Out of 10 crystals that contain hafnium, we want the one with a minimum direct gap of 0.82 eV, within 0.04 eV. Candidates are calculated in turn with optB88-vdW, using CP2K. The atoms sit where a prior r2SCAN+D3(BJ) relaxation put them. The mean atomic mass of each candidate is already known and listed here.

```
candidate	structure	mean atomic mass (u)
HfPtSe3S	P3m1	107.1
HfS2	CdI2 type	80.9
ZrHf2Se4S2	Cm	92.0
ZrHfSn2S8	Pm	63.6
ZrHf2TiSe8	P2	94.0
ZrHf2Te2S4	C2/m	92.4
Zr2HfS6	P-3m1	61.5
HfSn2SeS5	P3m1	72.8
ZrHf2SeS5	P3m1	76.4
HfSnS4	P-3m1	70.9
```

We can use what is known for crystals that contain hafnium. In earlier results, those with a higher mean atomic mass mostly had a smaller minimum direct gap, so that is how we pick.

For ZrHf2TiSe8, the first candidate, the minimum direct gap is 0.32 eV.

That is too low, so the next pick has a lower mean atomic mass: ZrHf2SeS5, at 76.4 u. It gives 1.12 eV.

A linear estimate through the last two points suggests a mean atomic mass near 83.0 u. HfS2, with 80.9 u, is the nearest candidate left, and it gives 1.94 eV.

The result for HfS2 moved away from the target, against the rule of thumb, so mean atomic mass is not all that counts. We continue. Since that is too high, we choose ZrHf2Te2S4, with a higher mean atomic mass of 92.4 u, and obtain 0.82 eV.

This is the crystal we were after, found after four runs.